Which of 8 crystals of space group P3m1 has an elastic constant C12 of 146.0 GPa, within 5.0 GPa? Candidates are calculated one at a time with PET-MAD-S 1.6 in UPET. From earlier runs, the volume per atom of each candidate is as follows.

| candidate | volume per atom (Å³) |
|---|---|
| AlGa5As2N4 | 14.534 |
| CdSiAs2 | 24.914 |
| B3P2N | 9.816 |
| Ga3SbAsP | 23.880 |
| Ge4SnPb3 | 31.412 |
| NbAl2WN4 | 11.426 |
| CuPtIrRu | 13.861 |
| BaSrHgAs2 | 30.831 |

For crystals of space group P3m1, past results show a larger volume per atom usually together with a lower elastic constant C12. Candidates are picked accordingly.

First candidate: Ga3SbAsP, with an elastic constant C12 of 35.3 GPa. With the value too low, B3P2N comes next for its smaller volume per atom of 9.816 Å³, and it gives 145.5 GPa. Close enough to 146.0 GPa. This crystal is the one, found after two runs.